The uniaxial stress of FeCo4 (I4/mmm) depends on the strain along [100] under uniaxial stress. Target: -6.864 GPa, tolerance 0.600 GPa. Each run is a PBEsol calculation in VASP. We can run at -2, -1, +1 and +2 % and at no other setting.

We begin at +1 % and get 2.808 GPa. It is known that more stretching needs more tensile stress. The value is too high, so -2 % is the next setting. It gives -7.107 GPa. That meets the target of -6.864 GPa within the tolerance. No further runs are needed.